# Screening of crystals that contain titanium for a chosen value of the formation energy

I ask which of 10 crystals that contain titanium has a formation energy of -0.6726 eV/atom, within 0.0800 eV/atom, and calculate the formation energy one candidate at a time with PBEsol in the unnamed plane-wave code. For each candidate, earlier calculations provide the volume per atom, which I list below.

```
candidate      structure  volume per atom (Å³)
Ti2NiSe2S2          C2/m                  16.2
TiTa2NbO8           Imm2                  11.4
Ti5Ni4Pt4Ge3          Pm                  14.0
TiMo3               Cmmm                  15.4
TiZnPt2          Heusler                  14.7
ZrTiCo2Bi2         P-4m2                  18.5
TiZn2PbO6             R3                  11.2
TiSiGe              C2/c                  14.6
TiCrSb2            P-3m1                  20.2
Ti3Cu2P6TeO24         R3                  12.7
```

Since earlier results for crystals that contain titanium mostly pair a larger volume per atom with a higher formation energy, I use the volume per atom to pick which candidate to try. I begin with TiZn2PbO6 and find a formation energy of -1.7456 eV/atom. Since the value is too low, the next candidate should have a larger volume per atom. I take TiSiGe (14.6 Å³), which yields -0.5767 eV/atom. Following a straight line through the last two results, the target should lie near a volume per atom of 14.3 Å³. The closest remaining candidate, Ti5Ni4Pt4Ge3 at 14.0 Å³, gives -0.6322 eV/atom. I therefore take this crystal as the one I was looking for, since its result meets the target within the tolerance. In total I made three runs.